We are given 9 crystals that contain aluminium. We look for one whose volume per atom equals 12.409 Å³ to within 0.600 Å³. Each candidate is calculated separately with PET-MAD-S 1.6 in UPET 0.3.1.

The table below gives the known mean atomic mass of every candidate.

| candidate | mean atomic mass (u) |
|---|---|
| Al2Cu (Immm) | 39.17 |
| RbAlPBr (Cc) | 55.83 |
| Ti4AlSnC2 (P-6m2) | 45.15 |
| Al3Ga3Bi2Sb3As (Cm) | 95.69 |
| Y2Al2BN5 (R3m) | 31.26 |
| Al2GaInSe6 (R3) | 71.23 |
| AlGa3Bi2As2 (Pm) | 100.49 |
| Al2Ga3InSb6 (Cm) | 92.38 |
| AlSb (P6_3/mmc) | 74.37 |

Earlier results give us a guide for crystals that contain aluminium. The mean atomic mass and the volume per atom mostly rise together in them. So a higher mean atomic mass points to a larger volume per atom.

The first candidate is AlGa3Bi2As2. Its volume per atom comes out as 27.275 Å³. Too high. Next comes Ti4AlSnC2, with a lower mean atomic mass of 45.15 u. It yields 14.413 Å³. A linear estimate from the last two results suggests a mean atomic mass of about 36.53 u. Among those left, Al2Cu is nearest, at 39.17 u. Its result is 14.157 Å³. The last result lies above the target. We pick Y2Al2BN5, since its mean atomic mass of 31.26 u is lower. Its result is 12.568 Å³. The value matches the target within the tolerance. This crystal is the one sought, found after four runs.